## Searching among silver-doped crystals for a prescribed substitution energy

The substitution energy is to be calculated, candidate by candidate, for 15 silver-doped crystals until one matches 3.15 eV within 0.20 eV. All runs use MACE-MPA-0+D3(BJ) in MACE.

The table lists the distance to the site's neighbours for every candidate, taken from previous calculations.

| candidate | crystal structure | defect | mean distance to neighbours (Å) |
|---|---|---|---|
| BaTiO3 | Amm2 | Ag-doped, cell of 40 atoms | 2.15 |
| MgZnO2 | P-4m2 | Ag-doped, cell of 32 atoms | 2.25 |
| MgZn7O8 | Amm2 | Ag-doped, cell of 32 atoms | 2.24 |
| ZnHg2Te3 | C2 | Ag-doped, cell of 24 atoms | 2.73 |
| ZnGeN2 | R3m | Ag-doped, cell of 28 atoms | 2.17 |
| Hg2TeSe | R3m | Ag-doped, cell of 28 atoms | 2.69 |
| Mg4GeSnO8 | P3m1 | Ag-doped, cell of 28 atoms | 2.33 |
| Cd2SeSO8 | Pm | Ag-doped, cell of 24 atoms | 2.34 |
| SnS2 | P6_3mc | Ag-doped, cell of 24 atoms | 2.53 |
| CdSiN2 | R3m | Ag-doped, cell of 28 atoms | 2.19 |
| Cd3Cu2Sn3O8 | C2 | Ag-doped, cell of 32 atoms | 2.66 |
| ZnHgS2 | P3m1 | Ag-doped, cell of 32 atoms | 2.46 |
| ZnTe | zinc blende | Ag-doped, cell of 32 atoms | 2.74 |
| CuP2 | P2_1/c | Ag-doped, cell of 24 atoms | 2.51 |
| Be3CdO4 | Pm | Ag-doped, cell of 32 atoms | 2.26 |

Prior data on silver-doped crystals link a larger distance to the site's neighbours with a lower substitution energy in most cases. This relation directs the search.

The first candidate is Ag-doped MgZnO2, with a substitution energy of 5.84 eV. The value is too high. Next comes Ag-doped ZnHgS2, with a larger distance to the site's neighbours of 2.46 Å, giving 0.51 eV. From a straight line through the latest two points, the target corresponds to a distance to the site's neighbours of about 2.36 Å. We calculate Ag-doped Cd2SeSO8 (2.34 Å), the closest match, and obtain 3.07 eV. The search concludes with this crystal, which matches the target.